Question: which of the 10 crystals of space group P6/mmm reaches a density of states near the Fermi level of 0.14 states/eV per atom, within 0.03 states/eV per atom? It is answered by calculating one candidate at a time with rSCAN in GPAW. The crystal structures were relaxed beforehand with another method, PBEsol. For all candidates, the mean atomic mass is given below:

```
candidate  mean atomic mass (u)
Nb                           93
Hf                          178
Ta                          181
Zr                           91
AlB2                         16
TaB2                         68
SrGa2                        76
CsC8                         25
Ti                           48
RbLi4La                      42
```

Earlier results for crystals of space group P6/mmm show that those with a higher mean atomic mass mostly have a higher density of states near the Fermi level. This guides the choice of the next candidate.

For Ti, the first candidate, the calculation gives 0.81 states/eV per atom. Above the target: a lower mean atomic mass is needed, and CsC8, at 25 u, gives 0.21 states/eV per atom. By a linear estimate from the last two results, the target lies at a mean atomic mass near 22 u. Closest among the rest is AlB2, at 16 u, which gives 0.12 states/eV per atom. Match found. The search is complete after three runs.